# Matching a required mean nearest-neighbour distance within crystals that contain tellurium

The question is which of these 12 crystals that contain tellurium has a mean nearest-neighbour distance of 2.955 Å, within 0.020 Å. The mean nearest-neighbour distance is calculated with PET-OMAD-S in UPET, one candidate at a time. The mean atomic mass is already known for every candidate and is listed below.

```json
[
  {"candidate": "In5Te3S2", "structure": "I4/mmm", "mean atomic mass (u)": 102},
  {"candidate": "GaAgTe2", "structure": "P-4m2", "mean atomic mass (u)": 108},
  {"candidate": "ZnCd2Te3", "structure": "Imm2", "mean atomic mass (u)": 112},
  {"candidate": "ZnTe", "structure": "rock salt", "mean atomic mass (u)": 96},
  {"candidate": "Mg2Zn3Te3Se2", "structure": "R3m", "mean atomic mass (u)": 79},
  {"candidate": "ZnAlSbTe", "structure": "R3m", "mean atomic mass (u)": 85},
  {"candidate": "Al2TeS", "structure": "P4/mmm", "mean atomic mass (u)": 53},
  {"candidate": "Zn4TeS3", "structure": "P-43m", "mean atomic mass (u)": 61},
  {"candidate": "In3Ag3Te5Se", "structure": "Cm", "mean atomic mass (u)": 115},
  {"candidate": "LuTe", "structure": "rock salt", "mean atomic mass (u)": 151},
  {"candidate": "Sn5Pb5Te4S6", "structure": "Cm", "mean atomic mass (u)": 117},
  {"candidate": "NaSbTe2", "structure": "R-3m", "mean atomic mass (u)": 100}
]
```

For crystals that contain tellurium, earlier results link a higher mean atomic mass to a larger mean nearest-neighbour distance in most cases. This is used to pick the next candidate.

1. First up is In3Ag3Te5Se. Its mean nearest-neighbour distance comes out at 2.860 Å.
2. Since the value falls short, a candidate with a higher mean atomic mass comes next. That is Sn5Pb5Te4S6 (117 u), which gives 2.882 Å.
3. The last result lies below the target. Going to a higher mean atomic mass, the choice is LuTe with 151 u, giving 3.005 Å.

After three runs, the search ends without a match. Going by the results so far and the rule that guided the search, the crystal we want should have a mean atomic mass between 117 u and 151 u, but none of the untried candidates falls in that window. The closest result was that of LuTe, at 3.005 Å.